Question: which strain along [010] under uniaxial stress gives Si5Ge6Sn (Pmm2) a volume per atom of 22.653 Å³, within 0.020 Å³? It is answered by runs with PBEsol in GPAW. At settings other than -1.5, -0.75, 0, +0.75 and +1.5 %, no runs are possible.

Starting at +0.75 %, the result is 22.556 Å³.

The value so far is too low. Since stretching a crystal usually gives it more volume, the next setting is +1.5 %, which gives 22.648 Å³. That result is close enough to the target of 22.653 Å³, and the search stops after two runs.